Task: among 15 crystals of space group Cmmm that contain selenium, locate one whose mean nearest-neighbour distance lies within 0.0300 Å of 2.6113 Å. Each candidate gets its own PBEsol calculation in VASP 6.6.1.

Each candidate comes with a known mean atomic mass, as follows:

<table>
<tr><th>candidate</th><th>mean atomic mass (u)</th></tr>
<tr><td>SnSeO4</td><td>43.61</td></tr>
<tr><td>NbWSe4</td><td>98.77</td></tr>
<tr><td>TaFeSe2O2</td><td>71.12</td></tr>
<tr><td>W2MoSe9</td><td>97.86</td></tr>
<tr><td>Hf3TiSe8</td><td>101.26</td></tr>
<tr><td>HfNb3Se8</td><td>90.75</td></tr>
<tr><td>TaAlSe2O2</td><td>66.31</td></tr>
<tr><td>Cd3SnSe4</td><td>96.48</td></tr>
<tr><td>VSeO</td><td>48.64</td></tr>
<tr><td>BeCd3Se4</td><td>82.77</td></tr>
<tr><td>NbVSe4</td><td>76.62</td></tr>
<tr><td>TeSe3</td><td>91.13</td></tr>
<tr><td>TaAsSe4</td><td>95.29</td></tr>
<tr><td>Cd6Te5Se</td><td>115.95</td></tr>
<tr><td>GeTeSe4</td><td>86.02</td></tr>
</table>

Earlier results for crystals of space group Cmmm that contain selenium show that those with a higher mean atomic mass mostly have a larger mean nearest-neighbour distance. This guides the choice of candidates.

First candidate: NbVSe4. Its mean nearest-neighbour distance comes out at 2.4566 Å. The result lies below the target. Next is GeTeSe4, whose mean atomic mass is higher (86.02 u), and it yields 2.6088 Å. That settles it. This crystal is the one sought, found after two runs.